Question: at which biaxial strain in the (001) plane does the mean nearest-neighbour distance of Ge2SiN4 (P2_1/m) reach 1.790 Å, within 0.001 Å? Calculations with PBEsol in GPAW answer it. Only the following settings are available: 0, +0.5, +1 and +1.5 %.

First run: 0 %, giving 1.784 Å. Because stretching a crystal usually moves its atoms apart and the current value is too low, the next setting to try is +0.5 %. This yields 1.787 Å. The last two runs define a straight line. It hits the target near +1.00 %. The run at +1 %, the nearest setting, gives 1.790 Å. The result is close enough to the target 1.790 Å. No further run is needed.